Control of the mean nearest-neighbour distance of Al3Ga5N8 (Cm) by strain along [001] under uniaxial stress

We searched for the strain along [001] under uniaxial stress at which the mean nearest-neighbour distance of Al3Ga5N8 (Cm) equals 1.907 Å to within 0.001 Å. All runs used PBEsol as implemented in VASP. The accessible settings are restricted to -2, -1, 0, +1 and +2 %.

The first run, at +2 %, gave 1.918 Å. So far the result is too high. It is known that stretching a crystal usually moves its atoms apart. The search therefore moves to +1 %. There the value is 1.916 Å. Since the last step moved toward the target without reaching it, we went on to -1 %. This gave 1.910 Å. Drawing a straight line through the last two results gives about -2.0 % for the target. The closest setting available, -2 %, gave 1.907 Å. The run at -2 % gave 1.907 Å, which meets the target of 1.907 Å. The search took four runs.

All runs are collected in the following table in chronological order.

```
strain (%)  mean nearest-neighbour distance (Å)
2                                         1.918
1                                         1.916
-1                                        1.910
-2                                        1.907
```